For 13 crystals of space group Imm2, a longitudinal speed of sound of 5.086 km/s is sought, within 0.100 km/s. One candidate at a time is calculated, using MACE-MPA-0 in MACE. Earlier work provides mean nearest-neighbour distance for each candidate, as listed in the following table.

```
candidate	mean nearest-neighbour distance (Å)
MnCrS2	2.4920
CoNiMoSi6	2.3536
ZrNbCrN3	2.1431
HfTi3NbN5	2.1331
Zn6CuO7	1.9940
Ba2Si3	2.7545
MnFeCo2	2.4518
AlGa2Sb2As	2.5937
GaIn4Sb5	2.7921
Zr3Si3N8	1.8133
VW3Si4Ge4	2.6020
Mg2Zn2SiSnO8	1.8961
Al3In2As4P	2.4762
```

It has been found for crystals of space group Imm2 that, where the mean nearest-neighbour distance is larger, the longitudinal speed of sound is mostly lower. This guides the search.

First, AlGa2Sb2As is calculated. The result is 4.275 km/s.

The value is too low. The next candidate, CoNiMoSi6, has a smaller mean nearest-neighbour distance (2.3536 Å). For it, 7.098 km/s is obtained.

A linear estimate points to a mean nearest-neighbour distance of about 2.5247 Å. Among the remaining crystals, MnCrS2 is closest (2.4920 Å). For it, 4.263 km/s is found.

The target is placed at a mean nearest-neighbour distance of about 2.4518 Å by a straight line. The nearest candidate left is MnFeCo2, with 2.4518 Å. It gives 5.161 km/s.

The crystal sought has therefore been found.